We want the pressure at which AlGa (P4/mmm) has a minimum optical phonon frequency of 150.8 cm⁻¹, give or take 2.0 cm⁻¹. The runs below use rVV10 in VASP. You can't pick an arbitrary value here. Runs are possible only at 0, 2, 4, 6 and 8 GPa.

I started at 0 GPa, which gives 119.0 cm⁻¹. Too low on the first try, and that try was already at one end of the range. So the remaining candidates all lie on one side, and the next run uses 2 GPa, giving 131.3 cm⁻¹. The linear estimate through the last two runs is about 5.2 GPa. Running the nearest setting, 6 GPa, gives 149.5 cm⁻¹. That is within the tolerance, so the search stops here.